I looked for the pressure at which CsLaCl4 (R-3m) has a density of 3.96 g/cm³, allowing 0.03 g/cm³ either way, using SevenNet-0 in SevenNet. The calculations can only be carried out at 0, 1.5, 3, 4.5 and 6 GPa, so the answer is limited to these settings.

A first run at 0 GPa gave a value of 3.31 g/cm³. It is known that pressure raises the density. As the value was too low, the next run used 3 GPa, and the result was 3.68 g/cm³.

The direction was right, though the step was too small. A run further on, at 6 GPa, gave 3.95 g/cm³. As this is within the tolerance, no further runs were needed. The search took three runs in total.